We want to find, among 13 crystals of four elements, a crystal whose effective electron mass is 0.262 mₑ, allowing 0.010 mₑ. The effective electron mass is calculated for one candidate after another with HSE06 in the unnamed code. For the structures themselves we relied on a previous relaxation with r2SCAN. The following table lists the band gap for each candidate, taken from earlier calculations.

```
candidate   structure  band gap (eV)
Cd2Ge2Sb3P         C2            0.4
Cu2GeTeS2        Imm2            1.0
BeAg2SnSe4        I-4            1.4
ZnAg2GeTe4        I-4            0.9
Al3SbAsP         P3m1            1.1
AlGaSbP          P3m1            0.9
CuSiAsS           R3m            1.0
GaIn4As2P3       Imm2            1.0
GaIn5SbP5        Pmm2            0.7
Al4CdAs4Se        R3m            2.3
La2MgSiO6         R-3            5.4
GaIn4Sb2P3       Imm2            0.4
MgAg2SnS4       I-42m            1.6
```

Among crystals of four elements, a larger band gap has mostly gone with a larger effective electron mass in earlier results. We use this to decide which candidate to try.

The first candidate is Al3SbAsP, and its effective electron mass comes out as 0.327 mₑ. Too high. The next candidate, GaIn5SbP5, has a smaller band gap of 0.7 eV and gives 0.071 mₑ. That is too low, so we turn to a crystal with a larger band gap: Cu2GeTeS2, whose band gap is 1.0 eV. It gives 0.256 mₑ. The search is complete after three runs, since this crystal meets the requirement.